Using PBE+D3(BJ) in VASP, we calculate the change in volume per atom of candidates from a set of 9 point defects in crystals that contain molybdenum, one at a time, until one lies within 0.20 % of -0.94 %.

From earlier calculations we already know the distance to the site's neighbours of every candidate. The values are collected here:

<table>
<tr><th>candidate</th><th>crystal structure</th><th>defect</th><th>mean distance to neighbours (Å)</th></tr>
<tr><td>ZrMoS4</td><td>P-6m2</td><td>V-doped, cell of 24 atoms</td><td>2.37</td></tr>
<tr><td>Mo2TeSe2S</td><td>P3m1</td><td>25% Sb</td><td>2.95</td></tr>
<tr><td>TaMo3S8</td><td>Imm2</td><td>6.25% Sb</td><td>2.76</td></tr>
<tr><td>Mo2TeSe3</td><td>Pmm2</td><td>16.7% As</td><td>2.54</td></tr>
<tr><td>TaMoTe2S2</td><td>P-6m2</td><td>I-doped, cell of 24 atoms</td><td>2.78</td></tr>
<tr><td>Mo4TeSeS6</td><td>Pm</td><td>Bi-doped, cell of 24 atoms</td><td>2.87</td></tr>
<tr><td>W3MoSe4S4</td><td>P-6m2</td><td>Cl-doped, cell of 36 atoms</td><td>2.48</td></tr>
<tr><td>Mo4Se7S</td><td>P3m1</td><td>25% Nb</td><td>2.57</td></tr>
<tr><td>WMoTeS3</td><td>P3m1</td><td>Sb-doped, cell of 36 atoms</td><td>2.81</td></tr>
</table>

Within point defects in crystals that contain molybdenum, earlier results link the two properties. Crystals with a larger distance to the site's neighbours mostly have a larger change in volume per atom, and we pick the next candidate with this in mind.

First we calculate Bi-doped Mo4TeSeS6 and get 2.90 %. That is too high, so we move to a crystal with a smaller distance to the site's neighbours: Mo4Se7S with 25% Nb, at 2.57 Å. It gives 1.62 %. To bring the result down, we choose V-doped ZrMoS4, whose distance to the site's neighbours of 2.37 Å is smaller. Its result is -3.32 %. A linear estimate from the last two results points to a distance to the site's neighbours of roughly 2.47 Å. The closest candidate left is Cl-doped W3MoSe4S4, at 2.48 Å, which gives -0.63 %. After four runs, the search ends without a match. Going by the results so far and the rule we used to choose candidates, the crystal we want should have a distance to the site's neighbours between 2.37 Å and 2.48 Å, but none of the untried candidates falls in that range. The closest result was the one for Cl-doped W3MoSe4S4, at -0.63 %.